# Searching crystals of space group P-6m2 for a target effective hole mass

The question here is which of the 15 crystals of space group P-6m2 comes to an effective hole mass of 0.85 mₑ, to within 0.09 mₑ. Calculations are done one candidate at a time, with PBE in Quantum ESPRESSO. Earlier calculations give the following values of band gap for the candidates:

| candidate | band gap (eV) |
|---|---|
| MgSc2SiO6 | 2.181 |
| KMg4AsO3 | 1.274 |
| Y2Se2S | 0.903 |
| Y2GaInO6 | 2.205 |
| Lu2GaInO6 | 2.177 |
| MgTiIn2N4 | 0.412 |
| Mg5ZnO6 | 2.612 |
| InAlN2 | 0.664 |
| KPbCO3F | 3.205 |
| Y2MgTe4 | 1.042 |
| Ca5ZnO6 | 2.355 |
| Pb6TeSe4S | 0.884 |
| Sc2BeP2S | 0.408 |
| YHSe | 1.540 |
| KPb2PCl2 | 0.434 |

Earlier results for crystals of space group P-6m2 show that those with a larger band gap mostly have a larger effective hole mass, and this guided the choice of candidates.

The search begins with MgTiIn2N4, whose effective hole mass comes out at 0.36 mₑ. To bring the value up, a candidate with a larger band gap is needed. Pb6TeSe4S, whose band gap is 0.884 eV, gives 0.38 mₑ. The value is below the target, so KMg4AsO3 is chosen for its larger band gap of 1.274 eV. Its result is 0.83 mₑ. The result lies within the tolerance, which makes this the crystal being looked for.